Finding a target density of states near the Fermi level among crystals that contain molybdenum

Among 9 crystals that contain molybdenum, we want one whose density of states near the Fermi level is 0.51 states/eV per atom, within 0.02 states/eV per atom. The density of states near the Fermi level comes from PBEsol calculations in VASP 6.6.1, one crystal at a time.

Earlier calculations provide one more number per candidate, the mean nearest-neighbour distance. See the table.

```
candidate  structure  mean nearest-neighbour distance (Å)
AlMoSi        P3_212                               2.5727
TiTaMo2       P4/mmm                               2.7374
BaMoO3          Cmcm                               2.1470
ReMo2           Fmmm                               2.6898
IrRu5WMo        Amm2                               2.6675
WMoS6           P4mm                               2.2056
TaW2Mo          Cmm2                               2.7180
Ti2Mo2CN3        R3m                               2.1034
TiNb2MoN4       P2/m                               2.1690
```

Among crystals that contain molybdenum, the density of states near the Fermi level is mostly higher where the mean nearest-neighbour distance is larger. This is known from earlier results. We choose candidates with it in mind. The first candidate is IrRu5WMo. The calculation gives 0.84 states/eV per atom. Too high. We move to a smaller mean nearest-neighbour distance and choose WMoS6, whose mean nearest-neighbour distance is 2.2056 Å. The result is 0.26 states/eV per atom. Too low. We move to a larger mean nearest-neighbour distance and choose AlMoSi, whose mean nearest-neighbour distance is 2.5727 Å. The result is 0.51 states/eV per atom. This matches the target of 0.51 states/eV per atom. The search ends here.